## Determination of the thickness of a film with (100) faces required for a target net spin moment per atom in Fe2CoNi (Imm2)

The aim was to identify the thickness of a film with (100) faces at which Fe2CoNi (Imm2) has a net spin moment per atom of 2.128 μB, within 0.008 μB. To this end, PBE calculations were carried out with VASP. Only the settings 3.7, 4.9, 6.2 and 7.4 Å could be sampled in the calculations.

The first calculation, performed at 7.4 Å, yielded 1.957 μB. The first run was performed at an end of the range of settings and fell short of the target. The remaining candidates therefore lay on one side only, and the calculation was repeated with 4.9 Å, giving 2.017 μB. A further step in the same direction was taken to 3.7 Å, because the previous one had fallen short. This gave 2.123 μB. The deviation from the target of 2.128 μB is smaller than the tolerance, and the search was stopped at this point.

All runs described above are listed in the following table in the order in which they were performed.

| thickness (Å) | net moment per atom (μB) |
|---|---|
| 7.4 | 1.957 |
| 4.9 | 2.017 |
| 3.7 | 2.123 |